Finding the shear strain between [001] and [110] that gives MgO (rock salt) a target band gap

For MgO (rock salt), we look for the shear strain between [001] and [110] giving a band gap of 6.47 eV, accepting results within 0.01 eV. The calculations use HSE06 in Quantum ESPRESSO 7.5. The geometries used here were obtained from an earlier relaxation with r2SCAN. Runs are possible at 0, +1.5, +3 and +4.5 % and at no other setting.

The search begins with a run at 0 %. The result is 6.51 eV.

The first run used a setting at the end of the available range, and its result was too high. Only settings on one side therefore remain, and the next to try is +1.5 %, which gives 6.45 eV.

Between 0 % and +1.5 %, which are neighbours among the available settings, the result passes through 6.47 eV without either run landing within the tolerance. The closest result is 6.45 eV, from +1.5 %. Interpolating linearly gives an estimate of about +1.0 %.